The task is to find the pressure that brings the band gap of MoS2 (P6_3/mmc) to 0.791 eV, within 0.020 eV. Each run uses HSE06@PBE in GPAW 26.7.0. Before these calculations, a relaxation with PBE+D3(BJ) fixed the crystal structures. Only the settings 0, 2, 4 and 8 GPa are available for this search.

Starting at 0 GPa, the calculation gives 1.247 eV.

The first result, from a setting at the end of the range, lies above the target. The remaining settings all lie on one side, and the search picks 2 GPa from them. This run returns 1.097 eV.

A linear estimate from the last two runs puts the target near 6.1 GPa. The run at 8 GPa, the closest setting available, gives 0.794 eV.

With this result inside the tolerance, the search concludes after three runs.